# Search over thickness of a film with (110) faces for a specified band gap of ZnS (zinc blende)

The aim is to establish, by PBE calculations in Quantum ESPRESSO 7.5, the thickness of a film with (110) faces at which the band gap of ZnS (zinc blende) equals 2.54 eV to within 0.02 eV. The geometries used here are those obtained from an earlier relaxation with PBEsol. The settings that can be calculated are 3.8, 7.6, 11.4 and 15.2 Å. Values in between cannot be run.

Starting at 15.2 Å, the value obtained is 2.39 eV. Starting from an extreme setting produced a value that is too low, so every remaining candidate lies on the opposite side. Running 7.6 Å next yields 2.54 eV. This is within tolerance of the target, so the search ends after two runs.